## Choosing the biaxial strain in the (11-20) plane that gives NaLiNb2O6 (R3) a target volume per atom

The task: find the biaxial strain in the (11-20) plane at which NaLiNb2O6 (R3) has a volume per atom of 11.531 Å³, give or take 0.030 Å³. Each trial is a PBEsol calculation run in Quantum ESPRESSO. Keep in mind that results can be obtained for -2, -1, 0, +1 and +2 % only, so those are the settings we can check.

The first run, at 0 %, gives 11.378 Å³. So far the result is too low. Here it helps that stretching a crystal usually gives it more volume. Following that, we move to +2 %, which gives 11.701 Å³. Using a linear estimate through the last two points gives about +0.9 %. The nearest setting is +1 %, and there the value is 11.533 Å³. We are within the tolerance now, and the search stops.